I looked for a crystal among 10 crystals of two elements whose minimum direct gap is 4.5 eV to within 0.2 eV, computing one at a time with PW91 in GPAW 26.7.0. The structures were relaxed with r2SCAN beforehand.

Each candidate's mean atomic mass is known in advance:

| candidate | structure | mean atomic mass (u) |
|---|---|---|
| CaCl2 | rutile | 36.99 |
| SiO2 | P6_222 | 20.03 |
| CaI2 | rutile | 97.96 |
| TlI | Cmcm | 165.64 |
| Ru2Ge3 | P-4c2 | 84.01 |
| GeO2 | P6_222 | 34.88 |
| MgO | wurtzite | 20.15 |
| WSe3 | P4/ncc | 105.19 |
| CaBr2 | rutile | 66.63 |
| FeP2 | Pnnm | 39.26 |

Earlier results for crystals of two elements show that a higher mean atomic mass mostly goes with a smaller minimum direct gap, which guides the choice here.

1. Starting with CaCl2: 5.3 eV.
2. Above the target. A higher mean atomic mass is tried with CaBr2 (66.63 u), which gives 4.4 eV.

This crystal fits, so the search stops.